Here the aim is to adjust the share of Cu replaced by Ni until the lattice parameter c of CuO (P4_2/mmc) comes within 0.01 Å of 4.94 Å. Each run is a calculation with HSE06 in the unnamed code. In the present case, a calculation can be run at 0, 25, 50, 75 and 100 % only.

At 25 %, the calculated value is 5.10 Å. Because the value is too high and one run gives no sense of direction, we make a second run, at 50 %. This gives 5.03 Å. A straight line through the last two results reaches the target at about 82 %. The nearest available setting is 75 %, which gives 4.98 Å. The last two runs define a straight line, which crosses the target at approximately 95 %. At the nearest available setting, 100 %, we obtain 4.94 Å. This lies within the tolerance, and we stop the search at this point.